For ZrHfO4 (P2_1), I determine with PBEsol calculations in VASP the biaxial strain in the (001) plane at which the volume per atom comes to 11.307 Å³ within 0.020 Å³. For this question I was limited to -3.6, -2.4, -1.2 and 0 %.

A first calculation at 0 % results in 11.460 Å³. At this point my result was too high. It is known that stretching a crystal usually gives it more volume, so the next setting I chose was -1.2 %, and it yielded 11.320 Å³. The result agrees with 11.307 Å³ within the tolerance, which concluded the search. In total I made two runs.